**Mean nearest-neighbour distance of Si8Ge7C (Amm2) as a function of strain along [100] under uniaxial stress**

A target mean nearest-neighbour distance of 2.265 Å, with a tolerance of 0.001 Å, is set for Si8Ge7C (Amm2). The required strain along [100] under uniaxial stress is located by calculations with PET-MAD-S 1.6 in UPET. The available settings are limited to -2, -1, 0, +1 and +2 %.

The search is started at -2 %, where 2.262 Å is obtained. Because stretching a crystal usually moves its atoms apart, and the value so far is too low, the search was moved to 0 %. A value of 2.268 Å was found. A straight line through the last two runs reaches the target at about -1.0 %. The nearest available setting, -1 %, gives 2.265 Å. This is within the tolerance, and the search ends after three runs.